**Target lattice parameter a for Ge5Se3S2 (C2/m): search over pressure**

The aim is to find the pressure at which the lattice parameter a of Ge5Se3S2 (C2/m) reaches 12.84 Å, within 0.01 Å. This is determined by calculations with PBEsol in VASP. Calculations are available only at the following settings: 0, 0.5, 1 and 1.5 GPa.

The first run, at 0.5 GPa, gives 12.81 Å.

It is known that pressure usually shortens the lattice parameters. As the value was too low, the search moved to 0 GPa, and the result was 12.84 Å.

The deviation from the target is within the tolerance. The search therefore ends.